I am looking for a crystal among 16 crystals that contain tellurium whose maximum zone-centre phonon frequency without LO shift is 3555 cm⁻¹, within 9 cm⁻¹. Each candidate is calculated in turn with PBEsol in VASP 6.6.1. Below, the candidates are listed with their mean nearest-neighbour distance, taken from earlier calculations.

```
candidate   structure  mean nearest-neighbour distance (Å)
BiSbTe2S           Pm                               2.8264
HgPb2Te2S        P3m1                               2.8289
LiYTe2           R-3m                               3.0030
CdPbTeSe         P3m1                               2.7563
Cd2TeS            R3m                               2.6218
FeTe2            Pa-3                               2.5484
Ag2TeH2O           Pm                               1.6221
Hg3TeSeS         Imm2                               2.6463
Mg6TeSe3S2       P3m1                               2.5259
MgPbTeSe         P3m1                               2.7629
Al2Te3             R3                               2.5842
Y3CuTeSeS3        P-6                               2.4539
KLaTe2           R-3m                               3.2838
Ga2TeS           R-3m                               2.7070
RuTe2            Pa-3                               2.6371
LaYTe3           P3m1                               3.1166
```

Among crystals that contain tellurium, the mean nearest-neighbour distance and the maximum zone-centre phonon frequency without LO shift have mostly moved in opposite directions in earlier results: where the mean nearest-neighbour distance is larger, the maximum zone-centre phonon frequency without LO shift is usually lower. The search uses this as a guide. Starting with Ga2TeS, the maximum zone-centre phonon frequency without LO shift is 164 cm⁻¹. Below target. The next choice is Ag2TeH2O, with a smaller mean nearest-neighbour distance of 1.6221 Å, giving 3553 cm⁻¹. The search is complete after two runs, since this crystal is the one that was looked for.